## The strain along [001] under uniaxial stress at which TiSi (Pnma) attains a prescribed mean nearest-neighbour distance

Calculations with PET-MAD-S 1.6, carried out in UPET, are used to find the strain along [001] under uniaxial stress at which TiSi (Pnma) has a mean nearest-neighbour distance of 2.4568 Å, to within 0.0010 Å. At settings other than -1.5, -0.75, 0, +0.75 and +1.5 %, no runs could be done.

The calculation at 0 % serves as a starting point and gives 2.4723 Å. The current result is too high, and stretching a crystal usually moves its atoms apart. This fixes the side on which the next setting is chosen. At -0.75 % the calculation gives 2.4642 Å. A straight line through the last two runs reaches the target at about -1.44 %. The nearest available setting is -1.5 %, which gives 2.4567 Å. Since this value satisfies the tolerance, the search terminates after three runs.